Which of the 9 crystals of space group R3m has a density of states near the Fermi level of 0.418 states/eV per atom, within 0.010 states/eV per atom, is found by calculating candidates in turn with LDA in ABINIT 10.8.3. The crystal structures had been relaxed with PBEsol beforehand.

The table below gives the known mean atomic mass of each candidate.

```
candidate,mean atomic mass (u)
HfVWC2,87.5
In2SbP,95.6
HfTaVC2,86.9
AlCuO2,30.6
HfSnNO,81.8
Zr2Hf2CN3,74.2
HfTiNO,64.1
HfCrNO,65.1
In2BiP,117.4
```

Within crystals of space group R3m, earlier results show that candidates with a higher mean atomic mass mostly have a lower density of states near the Fermi level. The next candidate is chosen accordingly.

The search begins with Zr2Hf2CN3, which gives 0.284 states/eV per atom.

To raise the result, HfCrNO is taken next, with a lower mean atomic mass of 65.1 u. It gives 0.427 states/eV per atom.

This is the crystal that was looked for. The search took two runs.